Which of 10 crystals that contain indium had a band gap of 2.16 eV, within 0.09 eV? We calculated one candidate after another with r2SCAN in GPAW. Below is the mean atomic mass of each candidate, which was known before the search.

```json
[
  {"candidate": "InAuSb", "structure": "P4/nmm", "mean atomic mass (u)": 144.52},
  {"candidate": "InCu", "structure": "CsCl type", "mean atomic mass (u)": 89.18},
  {"candidate": "AlInB2N4", "structure": "Pm", "mean atomic mass (u)": 27.43},
  {"candidate": "ScInN2", "structure": "Pmmn", "mean atomic mass (u)": 46.95},
  {"candidate": "AlInSbAs", "structure": "P-4m2", "mean atomic mass (u)": 84.62},
  {"candidate": "InBi", "structure": "P2_1/m", "mean atomic mass (u)": 161.90},
  {"candidate": "InMo", "structure": "CsCl type", "mean atomic mass (u)": 105.38},
  {"candidate": "InNO4", "structure": "P3_121", "mean atomic mass (u)": 32.14},
  {"candidate": "YSc2In2N5", "structure": "I4mm", "mean atomic mass (u)": 47.85},
  {"candidate": "InIrP", "structure": "half-Heusler", "mean atomic mass (u)": 112.67}
]
```

The choice was guided by earlier results for crystals that contain indium: a higher mean atomic mass mostly went with a smaller band gap. We started with InNO4, which gave 2.42 eV. This was too high, so the next candidate had a higher mean atomic mass: ScInN2, at 46.95 u. It gave 2.18 eV. It met the target of 2.16 eV, so no further crystals were examined.